Determination of the pressure that yields a prescribed minimum direct gap in Li2TaNbO6 (Fm-3m)

Calculations with WC in ABINIT are used to find the pressure for which Li2TaNbO6 (Fm-3m) attains a minimum direct gap of 2.079 eV, to within 0.005 eV. The calculations were carried out on structures that had already been relaxed with r2SCAN. The settings considered here are restricted to 0, 2.5, 5, 7.5 and 10 GPa.

Starting at 0 GPa, the calculation gives 1.977 eV. The first calculation used the setting at one end of the range and gave a value below the target. The search was accordingly restricted to the remaining side, where 5 GPa yielded 2.031 eV. A linear estimate from the last two runs places the target near 9.4 GPa. The closest setting available is 10 GPa, and it yields 2.080 eV. The required setting is 10 GPa, for which 2.080 eV is found.